At which thickness of a film with (110) faces does the electron affinity of AlP (zinc blende) come to 4.58 eV, within 0.02 eV? I answered this with calculations using SCAN in VASP 6.6.1. Prior to these calculations, the crystal structures were relaxed with r2SCAN. Only 5.8, 9.7, 13.5 and 17.4 Å can be used as settings.

At 13.5 Å, the first calculation yields 4.55 eV.

The first result lies below the target. To find out which way to go, I made a second run at 9.7 Å and obtained 4.59 eV.

The value is within the tolerance, so the search was complete after two runs.